### The share of Pb replaced by Sn at which Pb2TeSe (P4/mmm) reaches a given lattice parameter c

The task here is to find the share of Pb replaced by Sn at which the lattice parameter c of Pb2TeSe (P4/mmm) comes to 6.1223 Å, within 0.0080 Å. We answer it by calculation with LDA in VASP 6.6.1. Calculations are available only at the following settings: 0, 25, 50, 75 and 100 %.

Starting at 100 %, we find 6.0661 Å.

A value that is too low at the very edge of the range leaves only one side to search. Of the settings on that side, 75 % comes next. It gives 6.1228 Å.

The target of 6.1223 Å is thus met within the tolerance, and the search ends.

An interpolation between the runs places the exact value of 6.1223 Å at about 75.2 %.